**Search among crystals that contain indium for a target mean nearest-neighbour distance**

Candidates are taken from 15 crystals that contain indium and calculated one by one with SevenNet at the SevenNet-0 level, until one has a mean nearest-neighbour distance within 0.030 Å of 2.063 Å. Known values of mean atomic mass for all candidates:

| candidate | mean atomic mass (u) |
|---|---|
| LiInO (C2/m) | 46 |
| AlInAsP (Pm) | 62 |
| YScIn (P3m1) | 83 |
| AgInTe2 (I-42d) | 119 |
| Al5In3N8 (Pm) | 37 |
| AlGaIn2AsP3 (Cm) | 62 |
| AlGa2InSb4 (R3m) | 96 |
| In3BiAsP (Imm2) | 110 |
| In2NiCu2Au (P3m1) | 102 |
| InFe2Co4Si (R-3m) | 61 |
| Y2Sc3InN6 (Cm) | 43 |
| Al2In2S5O (C2) | 46 |
| In2SeS (Pmn2_1) | 85 |
| ZnInNiSb (P3m1) | 90 |
| In6AsP5 (R3) | 77 |

Trend used for selection, valid for crystals that contain indium: a higher mean atomic mass usually goes with a larger mean nearest-neighbour distance, according to earlier results.

The first candidate is AlInAsP. Its mean nearest-neighbour distance is 2.457 Å.

This is too high, so a crystal with a lower mean atomic mass is next: Y2Sc3InN6, with 43 u. It gives 2.286 Å.

Too high. Next candidate with a lower mean atomic mass: Al5In3N8 (37 u), result 1.956 Å.

The search ended without a match. Based on the results so far and the rule that guided the search, the wanted crystal should have a mean atomic mass between 37 u and 43 u. None of the untried candidates lies in that range. The closest result was that of Al5In3N8, at 1.956 Å.